Calculations with r2SCAN, performed in VASP, were used to establish at which biaxial strain in the (0001) plane the in-plane stress of CaZn2 (P6/mmm) came to -0.72 GPa within a tolerance of 0.10 GPa. No settings other than -2, -1, +1 and +2 % could be used for the runs.

The initial setting was +1 %, for which 0.38 GPa was obtained.
The current value was too high, and because more stretching needs more tensile stress, the search turned to the side this implied. At -1 % the result was -0.74 GPa.
The value was within the tolerance, so the search concluded after two runs.
Interpolation between the runs indicated that exactly -0.72 GPa would be reached at about -0.96 %.